This section searches 8 sheets that contain sulfur for an effective hole mass of 0.253 mₑ, with a tolerance of 0.010 mₑ. Each candidate is calculated in turn with PBE using SIESTA.

The band gap of the candidates, as obtained in earlier calculations, is summarised in the following table.

\begin{tabular}{lr}
\hline
candidate & band gap (eV) \\
\hline
Zr3HfS8 & 1.2 \\
Hf4SeS7 & 1.1 \\
Hf3Se2S4 & 0.9 \\
GaSBr & 1.5 \\
BiSBr & 1.6 \\
Ge4SeS7 & 0.5 \\
Sn4SeS7 & 1.3 \\
Zr3TiS8 & 0.7 \\
\hline
\end{tabular}

The choice of candidates is guided by earlier results for sheets that contain sulfur, in which a larger band gap mostly coincides with a larger effective hole mass.

The search starts with Sn4SeS7, whose effective hole mass comes out as 0.500 mₑ. This result is too high, so the next candidate has a smaller band gap: Hf3Se2S4, with 0.9 eV. It gives 0.220 mₑ. The result lies below the target. The search therefore moves to Hf4SeS7, whose band gap is larger at 1.1 eV, and obtains 0.242 mₑ. A straight line through the last two results places the target at a band gap of about 1.2 eV. Of the remaining candidates, Zr3HfS8 comes closest with 1.2 eV, and it gives 0.258 mₑ. With this result the search for a crystal matching 0.253 mₑ is complete.